## The pressure of Sr (bcc) as a function of volume per atom

Using RPBE in the unnamed plane-wave code, we look for the volume per atom at which Sr (bcc) reaches a pressure of 0.0 GPa, allowing a deviation of 0.1 GPa. The calculations can only be run at the following settings: 53.287, 55.604, 57.921, 62.555 and 64.871 Å³.

We start at 53.287 Å³ and obtain 1.0 GPa. As a smaller volume means a higher pressure, and the present value is too high, the search moves towards 57.921 Å³. With this setting we obtain 0.0 GPa. The result therefore meets the target of 0.0 GPa within the tolerance, and we end the search.